# Looking through crystals that contain phosphorus for a set value of volume per atom

We are looking for a crystal with a volume per atom of 12.26 Å³, give or take 0.70 Å³, among 14 crystals that contain phosphorus. Each candidate is calculated in turn with PBE, using VASP 6.6.1. The mean atomic mass is available for all the candidates, as follows.

```json
[
  {"candidate": "In3PN2", "structure": "Cmmm", "mean atomic mass (u)": 67},
  {"candidate": "Ga3P", "structure": "P3m1", "mean atomic mass (u)": 60},
  {"candidate": "Sn2P", "structure": "C2/m", "mean atomic mass (u)": 89},
  {"candidate": "B2P3", "structure": "P3m1", "mean atomic mass (u)": 23},
  {"candidate": "K5P3", "structure": "P6/mmm", "mean atomic mass (u)": 36},
  {"candidate": "GeB4P", "structure": "P6/mmm", "mean atomic mass (u)": 24},
  {"candidate": "In3PN2", "structure": "P-3m1", "mean atomic mass (u)": 67},
  {"candidate": "BP", "structure": "CsCl type", "mean atomic mass (u)": 21},
  {"candidate": "Si2P3", "structure": "P6/mmm", "mean atomic mass (u)": 30},
  {"candidate": "Na2PS", "structure": "P6/mmm", "mean atomic mass (u)": 27},
  {"candidate": "GaIn5P6", "structure": "P-3m1", "mean atomic mass (u)": 69},
  {"candidate": "Be2P", "structure": "R3m", "mean atomic mass (u)": 16},
  {"candidate": "Si3P4", "structure": "Fd-3m", "mean atomic mass (u)": 30},
  {"candidate": "Rb3TaP2", "structure": "P6/mmm", "mean atomic mass (u)": 83}
]
```

The choice is steered by earlier results for crystals that contain phosphorus, in which mean atomic mass and volume per atom mostly rise together, a higher mean atomic mass going with a larger volume per atom.

A first run on Rb3TaP2 returns a volume per atom of 27.80 Å³. Too high. Moving to a lower mean atomic mass, we try Ga3P (60 u), which gives 20.79 Å³. Since that is too high, K5P3 is run next for its lower mean atomic mass (36 u). It gives 66.08 Å³. With K5P3 the value moved away from the target rather than towards it, which shows that mean atomic mass is not the whole story. The search continues. Since that is too high, Be2P is run next for its lower mean atomic mass (16 u). It gives 12.63 Å³. This is the crystal we were looking for, so the search stops here.